A crystal with a maximum zone-centre phonon frequency without LO shift of 421.7 cm⁻¹, to within 30.0 cm⁻¹, is to be found among 10 crystals of space group P-6m2. Each candidate is calculated in turn with LDA in SIESTA 5.4.2.

Listed below, for each candidate, is the volume per atom as obtained in earlier calculations.

<table>
<tr><th>candidate</th><th>volume per atom (Å³)</th></tr>
<tr><td>K2ZnHgAs2</td><td>26.40</td></tr>
<tr><td>TaAsI</td><td>22.02</td></tr>
<tr><td>BSbN2</td><td>11.84</td></tr>
<tr><td>TiTaSi2</td><td>14.82</td></tr>
<tr><td>Sr2IBr3</td><td>44.87</td></tr>
<tr><td>Au3Sn</td><td>18.30</td></tr>
<tr><td>AlBPN</td><td>13.88</td></tr>
<tr><td>WSnTe4</td><td>26.86</td></tr>
<tr><td>TaAsCl</td><td>18.71</td></tr>
<tr><td>TaAsBr</td><td>19.86</td></tr>
</table>

Earlier results for crystals of space group P-6m2 show that those with a larger volume per atom mostly have a lower maximum zone-centre phonon frequency without LO shift. This was used to guide the choice of candidates.

First, Au3Sn is calculated, giving a maximum zone-centre phonon frequency without LO shift of 154.2 cm⁻¹. A crystal with a smaller volume per atom is required, as the last value is too low. BSbN2, whose volume per atom is 11.84 Å³, yields 837.6 cm⁻¹. A straight line through the last two results puts the target at a volume per atom of about 15.77 Å³. Of the remaining candidates, TiTaSi2 comes closest (14.82 Å³), and it gives 425.2 cm⁻¹. The target of 421.7 cm⁻¹ is matched within the tolerance by this crystal, and the search was closed after three runs.